So we have 8 crystals of space group I-42d that contain sulfur to pick from. Target longitudinal speed of sound: 5.024 km/s, tolerance 0.090 km/s. Calculations are PET-OMAD-S in UPET 0.3.1, one crystal at a time. Earlier calculations gave the volume per atom for every candidate. The table lists them.

```
candidate  volume per atom (Å³)
LiInS2                    22.40
GaCuS2                    18.27
CuBS2                     13.75
LiAlS2                    19.53
CdBi2S4                   25.74
AlCuS2                    18.05
ZnBi2S4                   25.35
LiGaS2                    19.68
```

Earlier results on crystals of space group I-42d that contain sulfur tell us something. Volumes per atom and longitudinal speeds of sound mostly move in opposite directions there. A larger volume per atom points to a lower longitudinal speed of sound. That guides the search.

1. We start with LiInS2. Its longitudinal speed of sound comes out at 4.132 km/s.
2. The value is too low, so we move to a smaller volume per atom. We take LiAlS2 (19.53 Å³) and get 5.981 km/s.
3. Put a straight line through the last two results. It puts the target at a volume per atom of about 21.02 Å³. Of those left, LiGaS2 comes closest, at 19.68 Å³. It gives 4.997 km/s.

That matches 5.024 km/s. This is the one. It took three runs.